For 12 crystals that contain mercury, the question is which one has a maximum zone-centre phonon frequency without LO shift of 249 cm⁻¹, give or take 7 cm⁻¹. The maximum zone-centre phonon frequency without LO shift of each candidate is calculated in turn with Stillinger-Weber in LAMMPS.

The table below lists the mean nearest-neighbour distance of each candidate, taken from earlier calculations.

| candidate | structure | mean nearest-neighbour distance (Å) |
|---|---|---|
| CdHg3S4 | P3m1 | 2.5326 |
| CdHgS2 | P-4m2 | 2.5299 |
| CdHg2Te3 | P3m1 | 2.7985 |
| Cd2Hg2TeS3 | P3m1 | 2.5571 |
| ZnCdHg2Te4 | P-42m | 2.7151 |
| CdHg2S3 | P3m1 | 2.5315 |
| Zn3Hg5Se4S4 | Cm | 2.4858 |
| Zn3Hg3Te5S | P3m1 | 2.6340 |
| CdHg2Se3 | Imm2 | 2.6251 |
| Zn3CdHgSe5 | Imm2 | 2.4987 |
| CdHg5Te6 | P31m | 2.7978 |
| Zn3HgTe2Se2 | Pmm2 | 2.5418 |

Among crystals that contain mercury, a larger mean nearest-neighbour distance has mostly gone with a lower maximum zone-centre phonon frequency without LO shift in earlier results, and the search uses this as a guide.

A first calculation for CdHg5Te6 yields a maximum zone-centre phonon frequency without LO shift of 187 cm⁻¹. Since the value is below the target, a candidate with a smaller mean nearest-neighbour distance is chosen: Zn3Hg3Te5S, at 2.6340 Å. Its result is 374 cm⁻¹. A straight line through the last two results puts the target at a mean nearest-neighbour distance of about 2.7435 Å. Of the remaining candidates, ZnCdHg2Te4 comes nearest (2.7151 Å), and it gives 249 cm⁻¹. That makes it the crystal sought, and the search stops after three runs.